**Finding the strain along [010] under uniaxial stress at which Cu2AgSn (Pm) reaches a target uniaxial stress**

The aim is to find the strain along [010] under uniaxial stress at which Cu2AgSn (Pm) has a uniaxial stress of -1.5 GPa, to within 0.1 GPa. The runs use LDA in GPAW. Calculations can be done at -1.6, -0.8, +0.8 and +1.6 % and at no other setting.

The first run, at -0.8 %, gives -0.7 GPa. So far the result is too high. We know that more stretching needs more tensile stress. That points to -1.6 %, which gives -1.5 GPa. Good enough. The search is finished.